### Search among crystals of two elements for a given Debye temperature

Task: among 16 crystals of two elements, find one with a Debye temperature of 254 K, within 20 K. Method: PET-OMAD-S. Program: UPET. One candidate per run. The candidates, with their known mean atomic mass:

| candidate | structure | mean atomic mass (u) |
|---|---|---|
| In2Se3 | R-3c | 93.3 |
| Ca5Bi3 | P6_3/mcm | 103.4 |
| NbMo3 | Cmmm | 95.2 |
| SrSi2 | P4_132 | 47.9 |
| Si7Sn3 | I-4m2 | 55.3 |
| CsSb2 | cubic Laves | 125.5 |
| GaAs | zinc blende | 72.3 |
| Ta2Mo | Fmmm | 152.6 |
| HfSi2 | Cmcm | 78.2 |
| PbBi | P4/mmm | 208.1 |
| Cu2As | P4/nmm | 67.3 |
| Al5Mo | P6_322 | 38.5 |
| SbSe3 | P4/mmm | 89.7 |
| NiH | rock salt | 29.9 |
| ZnAg3 | Cu3Au type | 97.2 |
| Ga3Cu2 | P-3m1 | 67.3 |

Among crystals of two elements, a higher mean atomic mass mostly goes with a lower Debye temperature, according to earlier results. We use this to choose the next candidate. Start with CsSb2. The run gives 184 K. Below the target. Next candidate: Ca5Bi3, with a lower mean atomic mass of 103.4 u. Result: 219 K. A straight line through the last two results puts the target at a mean atomic mass of about 81.3 u. Of the candidates left, HfSi2 comes nearest with 78.2 u, and it gives 436 K. A straight line through the last two results puts the target at a mean atomic mass of about 99.3 u. Closest among those left is ZnAg3 (97.2 u), which gives 255 K. It meets the target of 254 K within the tolerance. The search stops after four runs.